Calculations with PBEsol in VASP are used to determine the biaxial strain in the (001) plane at which the mean nearest-neighbour distance of In2AsP (Cm) equals 2.583 Å, within 0.001 Å. Runs can be performed at -0.8, 0, +0.8 and +1.6 %, and at no other setting.

Run 1 is made at +0.8 % and gives 2.577 Å.

It is known that stretching a crystal usually moves its atoms apart. As the value was too low, the search moved to +1.6 %, and the result was 2.583 Å.

This meets the target within the tolerance. In total, two runs were needed.